We search 13 crystals with the rock-salt structure for a minimum direct gap of 3.43 eV, allowing a tolerance of 0.20 eV. Each candidate is treated individually with GPAW at the r2SCAN level. All calculations were performed on structures previously relaxed at the PBEsol level. The table below lists the previously known mean atomic mass of each candidate.

| candidate | mean atomic mass (u) |
|---|---|
| AgCl | 72 |
| RbBr | 83 |
| ZnO | 41 |
| PbSe | 143 |
| RbF | 52 |
| NaCl | 29 |
| MgO | 20 |
| LuN | 94 |
| PbTe | 167 |
| NaBr | 51 |
| PbS | 120 |
| RbCl | 60 |
| NaH | 12 |

For crystals with the rock-salt structure, prior data suggest that the mean atomic mass and the minimum direct gap move in opposite directions: a higher mean atomic mass mostly coincides with a smaller minimum direct gap. This relation is used to guide the search. We begin with LuN, for which the minimum direct gap comes out as 0.86 eV. This result is too low, so a crystal with a lower mean atomic mass is chosen next: ZnO, with a mean atomic mass of 41 u. It gives 2.99 eV. Drawing a straight line through the last two points, the target corresponds to a mean atomic mass near 30 u. Of those left, NaCl is closest at 29 u, and its result is 5.99 eV. We report a negative outcome for this search. The available results, together with the rule used to guide it, place the mean atomic mass of the wanted crystal between 29 u and 41 u. No candidate that remains untested falls in this window. Among the crystals evaluated, ZnO came closest, with 2.99 eV.